For ZnN (zinc blende), we want to find the share of Zn replaced by Ga at which the maximum zone-centre vibration frequency comes to 505.9 cm⁻¹, within 8.0 cm⁻¹. We answer this with calculations using PBEsol in SIESTA 5.4.2. Only the following settings are open to us for calculations: 0, 25, 50, 75 and 100 %. Any answer must come from one of these.

The first run, at 100 %, gives 665.1 cm⁻¹. With 50 %, the next run gives 638.2 cm⁻¹. We chose this setting because the first run, made at one end of the range, gave a value that was too high, which leaves only the settings on one side. The value moved toward the target without reaching it. The next run goes further, to 25 %, and gives 606.8 cm⁻¹. We moved in the right direction, but not far enough. So we go on to 0 % and get 508.9 cm⁻¹. Because this is within the tolerance, the search is finished after four runs.

Here is a summary of each run in this example, in the same order as they were carried out.

| share replaced (%) | max. vibration at Γ (cm⁻¹) |
|---|---|
| 100 | 665.1 |
| 50 | 638.2 |
| 25 | 606.8 |
| 0 | 508.9 |